### Locating the share of S replaced by Se at which Na2S3 (Cmc2_1) reaches a target mean nearest-neighbour distance

Using VASP 6.6.1 with vdW-DF-cx, we locate the share of S replaced by Se at which Na2S3 (Cmc2_1) reaches a mean nearest-neighbour distance of 2.55 Å to within 0.01 Å. The available settings are limited to 0, 16.7, 66.7, 83.3 and 100 %.

A first run at 100 % gives a value of 2.70 Å. The result at the extreme setting exceeds the target, which leaves settings on a single side. Of these, 66.7 % is the next to run, and it returns 2.55 Å. The result meets the target of 2.55 Å within the tolerance, so the search stops after two runs.